To see at which biaxial strain in the (0001) plane AlGa2In3P6 (P31m) attains a band gap of 0.892 eV, within 0.010 eV, we run a sequence of calculations with PBEsol in the unnamed plane-wave code. The calculations are limited to a fixed set of settings, namely -2, -1, 0, +1 and +2 %, and no values in between are available.

The first run, at -1 %, gives 1.017 eV. The result lies above the target, and one run alone does not tell us the direction. At 0 % we get 0.962 eV. Treating the last two runs as lying on a straight line, the target falls at about +1.3 %. At +1 %, the nearest available setting, we find 0.886 eV. That lies within the tolerance of the target, so the search ends here.